The question is which of 10 crystals that contain nitrogen has a bulk modulus of 196.11 GPa, within 6.00 GPa. The bulk modulus is calculated one candidate at a time with LDA in CP2K.

Earlier calculations give the formation energy for every candidate. The following table lists them.

| candidate | structure | formation energy (eV/atom) |
|---|---|---|
| GaInSbN | Pmm2 | -0.02 |
| Sc2AlInN4 | P2/m | -1.50 |
| InSbAsN | P3m1 | 0.26 |
| In3AsPN | P3m1 | -0.03 |
| Hg3NF3 | Pm-3m | -0.68 |
| YAlN2 | R-3m | -1.68 |
| ScAlN2 | R-3m | -1.96 |
| InN | rock salt | -0.03 |
| GaN | zinc blende | -0.80 |
| ZnGeN2 | R-3m | -0.13 |

Earlier results indicate a rule for crystals that contain nitrogen. Those with a higher formation energy mostly show a lower bulk modulus. The search relies on this rule. The search begins with YAlN2, which gives a bulk modulus of 204.12 GPa. The target is lower than this result. A candidate with a higher formation energy is therefore chosen. Sc2AlInN4, at -1.50 eV/atom, gives 224.44 GPa. Against the trend, Sc2AlInN4 gives a result further from the target. The search goes on, with formation energy as a guide but not a rule. Since the value was too high, GaN was calculated next, as its formation energy of -0.80 eV/atom was higher. The result was 198.50 GPa. This crystal meets the requirement. The search ends after three runs.